### Locating the biaxial strain in the (0001) plane that yields a desired volume per atom for Ti2GeC (P6_3/mmc)

Using the unnamed code with PBEsol, we search for the biaxial strain in the (0001) plane that brings the volume per atom of Ti2GeC (P6_3/mmc) to 13.353 Å³ within 0.030 Å³. Only the settings 0, +1, +2 and +3 % are admissible for the calculations.

Starting from 0 %, the calculation gives 13.002 Å³. The value obtained so far is too low. It is known that stretching a crystal usually gives it more volume, so the search moves to +1 % and obtains 13.177 Å³. The last two results, joined by a straight line, meet the target at roughly +2.0 %. At +2 %, the nearest setting, the calculation yields 13.357 Å³. This value falls inside the tolerance, which concludes the search.